At which share of Te replaced by S does the lattice parameter a of W3MoTe4Se4 (Pm) reach 5.6161 Å, within 0.0100 Å? Calculations with PET-OMat-S+D3(BJ) in UPET are used to find out. Runs can be performed at 0, 25, 50, 75 and 100 % and at no other settings.

Run one is made at 0 % and gives 5.8511 Å. A value too high at the extreme setting leaves settings on one side only. Of these, 50 % comes next. Its result is 5.7010 Å. The last two runs, joined by a straight line, meet the target near 78 %. Of the available settings, 75 % is closest. It gives 5.6171 Å. The target was 5.6161 Å. This result is within the tolerance, so no further run is needed.

The runs described above are listed below in the order in which they were made.

| share replaced (%) | a (Å) |
|---|---|
| 0 | 5.8511 |
| 50 | 5.7010 |
| 75 | 5.6171 |